To determine which of 11 crystals of space group P3m1 that contain sulfur has a minimum direct gap of 0.5 eV (tolerance 0.1 eV), successive r2SCAN calculations were performed in VASP, one candidate at a time.

Prior calculations have established the formation energy of all the candidates, and we summarise them as follows.

<table>
<tr><th>candidate</th><th>formation energy (eV/atom)</th></tr>
<tr><td>MgCd7Se2S6</td><td>−0.88</td></tr>
<tr><td>Zn8Se3S5</td><td>−0.92</td></tr>
<tr><td>Zn5Cd3S8</td><td>−0.88</td></tr>
<tr><td>LiScS2</td><td>−2.01</td></tr>
<tr><td>Mg3Se2S</td><td>−1.52</td></tr>
<tr><td>MgZn7Se2S6</td><td>−1.02</td></tr>
<tr><td>Cd3HgS4</td><td>−0.65</td></tr>
<tr><td>Cd3SeS2</td><td>−0.78</td></tr>
<tr><td>BeCd5Se3S3</td><td>−0.72</td></tr>
<tr><td>CdSnPbS3</td><td>−0.58</td></tr>
<tr><td>CdHgSeS</td><td>−0.47</td></tr>
</table>

Among crystals of space group P3m1 that contain sulfur, earlier results show that a higher formation energy generally goes with a smaller minimum direct gap. This trend guided the choice of candidates.

For the first candidate, Zn5Cd3S8, the calculation gave 1.7 eV. Since the value was too high, CdHgSeS was calculated next, its formation energy of −0.47 eV/atom being higher. The result was 0.2 eV. Linear estimation from the two most recent results points to a formation energy of about −0.55 eV/atom. Among the remaining crystals, CdSnPbS3, with −0.58 eV/atom, is closest and gave 0.7 eV. On the basis of the results obtained so far and the rule that guided the search, the sought crystal should have a formation energy between −0.58 eV/atom and −0.47 eV/atom. None of the untried candidates falls within this range. The closest value found was that of CdSnPbS3, at 0.7 eV.